Progress on finding a wanted minimum direct gap among crystals that contain arsenic

This report follows a search among 10 crystals that contain arsenic. The target is a minimum direct gap of 0.544 eV within 0.070 eV, and we calculate each candidate with PBEsol in SIESTA. A relaxation with PBE provides the crystal structures for these calculations.

For every candidate, the mean atomic mass is known in advance. The table lists it.

| candidate | structure | mean atomic mass (u) |
|---|---|---|
| Li4Zn4AsP3 | P-43m | 38.1 |
| GaInAsP | R3m | 72.6 |
| Al2BAsN4 | Pm | 24.5 |
| Al5SbAs3P | Imm2 | 51.2 |
| AlGa2As3 | P3m1 | 65.2 |
| Ga5As4P | R3m | 67.9 |
| In5AsP4 | Imm2 | 77.3 |
| Zn2As2O7 | C2/m | 35.7 |
| Al3AsP2 | P3m1 | 36.3 |
| Al3Ga2AsP4 | R3m | 41.9 |

For crystals that contain arsenic, earlier results show that the minimum direct gap mostly falls as the mean atomic mass rises, with a higher mean atomic mass giving a smaller minimum direct gap. This steers the search. The search begins with Al5SbAs3P. Its minimum direct gap is 1.064 eV. The result is too high, so we move to a crystal with a higher mean atomic mass: AlGa2As3, with 65.2 u. It gives 0.514 eV. This is the crystal in question, and the search ends after two runs.